Problem: which of 14 crystals that contain molybdenum has a density of states near the Fermi level of 0.626 states/eV per atom, to within 0.040 states/eV per atom? We calculate the density of states near the Fermi level with vdW-DF-C09 in SIESTA, one candidate at a time. The crystal structures had been relaxed with PBEsol before these calculations. The mean atomic mass is already known for every candidate and is listed below.

```
candidate,mean atomic mass (u)
Ti2Mo2CN (Imm2),52.28
NbMoSi3C5 (P3m1),33.32
IrMo3 (Pm-3n),120.02
TiMoN (I4_1md),52.61
PtRhMo6 (Pm-3),109.21
Ti2TaMo3 (Cmmm),94.09
PtIrMo6 (Pm-3),120.38
HfMoN2 (P-6m2),75.61
Ta2WMo2C5 (P3m1),79.77
MoP2 (C2/m),52.63
CoMo3 (Pm-3n),86.70
MnFeMo2 (P4/mmm),75.67
MoSiGe (I4mm),65.55
W3Mo (R-3m),161.87
```

For crystals that contain molybdenum, earlier results suggest a simple rule: a higher mean atomic mass usually means a higher density of states near the Fermi level. We let this rule steer the search.

For PtIrMo6, the first crystal we calculate, the density of states near the Fermi level is 1.205 states/eV per atom. That is too high, so the next candidate has a lower mean atomic mass: HfMoN2, with 75.61 u. It gives 0.613 states/eV per atom. So this is the crystal we were looking for.